The question addressed here is what biaxial strain in the (0001) plane gives HfSnS4 (P3m1) a mean nearest-neighbour distance of 2.576 Å, allowing a deviation of 0.002 Å. It is answered by calculations with PET-OMat-S+D3(BJ) in UPET. Results can be obtained at -2, -1, 0, +1 and +2 %, but not at intermediate or further settings.

Starting at 0 %, the calculation returns 2.558 Å. The result up to this point is too low. Given that stretching a crystal usually moves its atoms apart, the setting +1 % is taken next, and it gives 2.567 Å. From a linear estimate based on the last two runs, about +2.0 % is expected to give the target. The calculation is therefore run at +2 % and returns 2.576 Å. The tolerance is satisfied with this run, which concludes the search after three runs.